**In search of the right pressure: the lattice parameter a of ScN (rock salt)**

Using PBEsol in VASP 6.6.1, I looked for the pressure at which the lattice parameter a of ScN (rock salt) equals 4.41 Å to within 0.01 Å. I could only run the calculations at 0, 5, 10, 15 and 20 GPa, so the answer has to come from those settings.

I began with 0 GPa, which gives 4.47 Å. So far the value was too high. It is well established that pressure usually shortens the lattice parameters, so the next setting to try was 5 GPa, and it gave 4.44 Å. Drawing a straight line through the last two results, I expect the target near 10.0 GPa. I ran the closest available setting, 10 GPa, and got 4.41 Å. Since this is within the tolerance, there was no need for another run.